For PdSe2 (Pa-3), a volume per atom of 19.07 Å³ is targeted, with a tolerance of 0.10 Å³. The share of Se replaced by S is varied, and each setting is calculated with PBE in VASP. The search is restricted to 0, 37.5, 50, 87.5 and 100 %, since runs are possible at these settings alone.

The initial setting is 100 %. It gives 17.58 Å³. The first run was made at an extreme setting. Its result was too low. This left only the settings on one side as candidates. The next choice was 87.5 %, which gave 17.98 Å³.

A linear estimate puts the target at roughly 53 %. The nearest setting, 50 %, gives 19.05 Å³. The target was 19.07 Å³, and this result lies within the tolerance. The search therefore ends.